Picking a crystal by maximum zone-centre phonon frequency without LO shift among crystals of three elements

Task: among 14 crystals of three elements, find one with a maximum zone-centre phonon frequency without LO shift of 250.04 cm⁻¹, within 20.00 cm⁻¹. Each candidate is calculated separately with WC in GPAW.

From earlier calculations, the mean nearest-neighbour distance is already known for each candidate:

| candidate | structure | mean nearest-neighbour distance (Å) |
|---|---|---|
| ZrCoAs | half-Heusler | 2.50 |
| YNiBi | half-Heusler | 2.77 |
| BaBrF | P4/nmm | 2.89 |
| Ga5As4P | I-4 | 2.42 |
| ZrSiC2 | R3m | 1.97 |
| LaAlGa | P-6m2 | 2.79 |
| Al2SbAs | P-4m2 | 2.53 |
| Ga2AsP | R3m | 2.40 |
| InB3P4 | P-43m | 2.09 |
| BaSnO3 | cubic perovskite | 2.23 |
| TiGeO3 | cubic perovskite | 2.08 |
| LiAl2Pt | Heusler | 2.63 |
| LiAlS2 | P3m1 | 2.23 |
| SiPb2O4 | I4/mmm | 2.04 |

The choice is guided by earlier results for crystals of three elements, where a lower maximum zone-centre phonon frequency without LO shift is mostly found together with a larger mean nearest-neighbour distance.

1. The first candidate is LiAl2Pt, with a maximum zone-centre phonon frequency without LO shift of 428.90 cm⁻¹.
2. The result is too high, so the search moves to a larger mean nearest-neighbour distance. For BaBrF, with 2.89 Å, the value is 262.61 cm⁻¹.

This crystal matches the target of 250.04 cm⁻¹ within the tolerance, so it is the one we were looking for.